Volume per atom as a control on the pressure of NiSi2 (fluorite)

At which volume per atom does the pressure of NiSi2 (fluorite) come to -8.3 GPa, within 0.4 GPa? Calculations with r2SCAN in the unnamed code are used to answer this. The available settings were limited to 13.033, 13.411, 13.467 and 13.802 Å³.

At 13.411 Å³, the first run yields -4.4 GPa.

It is known that a smaller volume means a higher pressure. With the current value too high, this points to 13.802 Å³, and the result there is -8.2 GPa. That result lies close enough to -8.3 GPa, so no further run is needed.